Exercise: at which biaxial strain in the (001) plane does the density of TaAlO4 (Cmc2_1) reach 6.30 g/cm³, within 0.01 g/cm³? Calculations with PBEsol in VASP answer this. Runs are possible only at 0, +0.75, +1.5 and +2.25 %.

Start at 0 %: the result is 6.34 g/cm³. The value is too high. We know that stretching a crystal usually lowers its density, so +0.75 % is the setting to try, and it yields 6.30 g/cm³. Close enough to 6.30 g/cm³, within the tolerance. Done.